For CdPb3Te3Se (Pmmm), we look for the share of Pb replaced by Sn that gives a density of 8.076 g/cm³ within 0.050 g/cm³, using PBEsol calculations in GPAW. We restrict the calculations to the settings 0, 16.7, 66.7, 83.3 and 100 %, since the setup admits no others.

The first run, at 0 %, gives 8.189 g/cm³.

An extreme setting opens the search, and its result exceeds the target. The remaining candidates therefore all lie on one side. The protocol now runs 16.7 % and records 7.946 g/cm³. Between the adjacent settings 0 % and 16.7 % the result passes the target of 8.076 g/cm³, but neither value is close enough. The best available is 0 %, which gives 8.189 g/cm³. A linear estimate puts the target at about 8 %.